The question is which pressure brings the mean nearest-neighbour distance of ZnS (zinc blende) to 2.300 Å, within 0.002 Å. Calculations with Stillinger-Weber in LAMMPS answer it. The available settings are 0, 1.5, 3, 4.5 and 6 GPa. No others can be run.

Starting at 4.5 GPa yields 2.308 Å. The value so far is too high. It is known that pressure usually brings the atoms closer together. This points to 6 GPa. The run there gave 2.301 Å. This matches the target within the tolerance. The search ends here.